At which biaxial strain in the (11-20) plane does the band gap of AlGaO3 (R3m) reach 4.62 eV, within 0.01 eV? Calculations with TASK in GPAW answer this question. With PBEsol, the crystal structures had been relaxed prior to the calculations reported here. For this search, the permitted settings are -1.6, -0.8, 0, +0.8 and +1.6 % and no others.

At 0 %, the first run gives 4.71 eV. Too high so far. A single run cannot show the direction, so the next run is at -0.8 %, which gives 4.75 eV. According to a straight line through the last two runs, about +1.80 % should meet the target. The run at +1.6 %, the closest setting, gives 4.62 eV. This lies within the tolerance, and the search ends here.